The bulk modulus of crystals that contain mercury: looking for a match

Which of 12 crystals that contain mercury has a bulk modulus of 40.3 GPa, within 2.0 GPa? We calculate the bulk modulus with MACE-MPA-0 in MACE, one candidate at a time.

Earlier calculations provide the mean nearest-neighbour distance of every candidate, as listed here.

| candidate | structure | mean nearest-neighbour distance (Å) |
|---|---|---|
| LuMnHg2 | P4/mmm | 2.975 |
| Mg2ZnHgO4 | Amm2 | 2.012 |
| Cd3Hg2Te5 | R3m | 2.877 |
| Mg2Hg2TeSe3 | Pm | 2.677 |
| Mg2ZnHg3O6 | C2/m | 2.044 |
| Mg5HgSe5S | Cm | 2.575 |
| Mg2In2HgSn | Pm | 3.100 |
| MgHgTeSe | P3m1 | 2.692 |
| ZnHgTeSe | P3m1 | 2.659 |
| ZnHgSe2 | P3m1 | 2.550 |
| ZrHgSeO2 | P4/mmm | 2.366 |
| Cd3Hg2Te3Se2 | R3m | 2.775 |

Earlier results for crystals that contain mercury show that those with a larger mean nearest-neighbour distance mostly have a lower bulk modulus. We use this to guide the choice among the candidates.

The first candidate is Cd3Hg2Te5, and its bulk modulus comes out at 34.5 GPa.

That is too low, so next we take a crystal with a smaller mean nearest-neighbour distance: Cd3Hg2Te3Se2, whose mean nearest-neighbour distance is 2.775 Å. It gives 35.4 GPa.

Too low. The next candidate should have a smaller mean nearest-neighbour distance, so we pick MgHgTeSe, with 2.692 Å, and get 37.6 GPa.

Drawing a straight line through the last two results, we expect the target near a mean nearest-neighbour distance of 2.590 Å. The closest remaining candidate is Mg5HgSe5S, at 2.575 Å, which gives 45.4 GPa.

A linear estimate from the last two results suggests a mean nearest-neighbour distance of roughly 2.652 Å. ZnHgTeSe, with 2.659 Å, is the nearest candidate left, and its result is 41.4 GPa.

So this crystal is the one we were searching for, and we can stop here.